Aim: among 15 crystals of space group P-4m2, find one with a minimum direct gap of 1.445 eV, within 0.100 eV. Candidates are calculated one by one with WC in Elk. Before these calculations, the crystal structures had been relaxed with PBEsol. Already known for all candidates is the mean atomic mass:

| candidate | mean atomic mass (u) |
|---|---|
| LaNbO4 | 49.3 |
| CsLiSnN2 | 57.3 |
| Zn2TeSe | 84.3 |
| HfSnO4 | 60.2 |
| NbAlO4 | 30.6 |
| SiSnC2 | 42.7 |
| MgCdSe2 | 73.7 |
| MgHgSe2 | 95.7 |
| AlBN2 | 16.5 |
| ScInN2 | 46.9 |
| AlBAs2 | 46.9 |
| Cd2SeS | 84.0 |
| MgZnTe2 | 86.2 |
| ZrHfO4 | 55.6 |
| GaInN2 | 53.1 |

For crystals of space group P-4m2, earlier results suggest that the minimum direct gap is mostly smaller where the mean atomic mass is higher, so the choice follows the mean atomic mass. First candidate: AlBN2, with a minimum direct gap of 2.971 eV. This is too high. The next candidate should have a higher mean atomic mass. ScInN2, at 46.9 u, gives 1.928 eV. A straight line through the two latest results reaches the target at a mean atomic mass of about 61.0 u. Next is HfSnO4, the closest left at 60.2 u, giving 2.019 eV. The result for HfSnO4 moved away from the target, against the rule of thumb, so mean atomic mass is not all that counts. The search goes on. To come down, the next choice is MgCdSe2, whose mean atomic mass of 73.7 u is higher. It gives 1.386 eV. This is the crystal that was wanted, and the search ends.